We search for the pressure at which the maximum zone-centre phonon frequency without LO shift of CdSe (zinc blende) reaches 268.2 cm⁻¹ within 1.0 cm⁻¹, using Stillinger-Weber calculations in LAMMPS. The available settings are limited to 0, 2, 4, 6 and 8 GPa.

The first run, at 0 GPa, gives 259.7 cm⁻¹.

Because the first run already sits at the end of the available range and its result is too low, the search continues on the one remaining side with 4 GPa, which yields 275.4 cm⁻¹.

A linear estimate from the last two runs places the target near 2.2 GPa. We run the closest available setting, 2 GPa, and obtain 267.9 cm⁻¹.

This satisfies the tolerance, and the search concludes.